There are 9 crystals that contain antimony to choose from. We look for one with a band gap of 1.311 eV, within 0.080 eV, calculating one candidate at a time with HSE06@PBE in GPAW. Before these calculations, the structures were relaxed with PBEsol. The table below lists the mean atomic masses of the candidates, which are already known.

| candidate | structure | mean atomic mass (u) |
|---|---|---|
| KSbS2 | C2/c | 56 |
| LaCd2SbO6 | R-3 | 58 |
| Hf2Sb2O7 | Fd-3m | 65 |
| AuW2SbO8 | P2 | 68 |
| Al3Ga3Sb2As2P2 | Pc | 62 |
| Al2InSb3 | P3m1 | 89 |
| Al4Sb3P | P-43m | 63 |
| Sn2Sb2O7 | Fd-3m | 54 |
| AlGa7Sb8 | P3m1 | 93 |

Among crystals that contain antimony, a higher mean atomic mass has in earlier results mostly gone together with a smaller band gap. The search draws on this tendency.

1. We begin with Al4Sb3P, which gives 1.450 eV.
2. The next candidate, Hf2Sb2O7, has a higher mean atomic mass of 65 u, since the last result was too high. It gives 3.289 eV.
3. Against the rule of thumb, Hf2Sb2O7 lies further from the target than before. The mean atomic mass is therefore not the only influence. The search goes on. Since the value is too high, the next candidate should have a higher mean atomic mass. For AlGa7Sb8 (93 u), the result is 0.707 eV.
4. Through the two latest results we draw a straight line, which meets the target near a mean atomic mass of 86 u. We take Al2InSb3, with 89 u, and obtain 1.356 eV.

The tolerance is satisfied. The search ends with this crystal.